**Determination of the strain along [010] under uniaxial stress at which Cd4TeSeS2 (Cm) attains a target minimum direct gap**

The question addressed was at which strain along [010] under uniaxial stress the minimum direct gap of Cd4TeSeS2 (Cm) attains 0.591 eV, within 0.020 eV. It was answered by PBE calculations performed with SIESTA. All structures had been relaxed previously, using PBEsol. Only the settings -1.5, 0, +1.5 and +3 % can be used for the runs.

The search was started at 0 %. The result was 0.644 eV. The first value lies above the target. To establish which way to proceed, a second run was carried out at −1.5 %. The result was 0.558 eV. No setting is found that meets the tolerance. The results for the neighbouring settings −1.5 % and 0 % enclose the target of 0.591 eV without reaching it closely enough. The best result, 0.558 eV, is recorded for −1.5 %. Linear interpolation gives about −0.9 % as the point where the target would be met.